## Locating the shear strain between [0001] and [1-100] that gives Ti (hcp) a chosen Fermi velocity

Target: a Fermi velocity of 2.64 ×10⁵ m/s for Ti (hcp), within 0.01 ×10⁵ m/s. The setting varied is shear strain between [0001] and [1-100], and each run uses PBEsol in VASP. Only the following settings can be calculated: 0, +1.8, +3.6 and +5.4 %.

Starting at 0 % gives 2.74 ×10⁵ m/s.

An extreme setting was tried first and gave too high a value. The remaining options all lie on one side, so +1.8 % comes next: 2.70 ×10⁵ m/s.

The last step helped but did not reach the target. The next run, at +3.6 %, gives 2.66 ×10⁵ m/s.

The direction is right, the step too small. A run further on, at +5.4 %, yields 2.64 ×10⁵ m/s.

This is within the tolerance, so the search ends.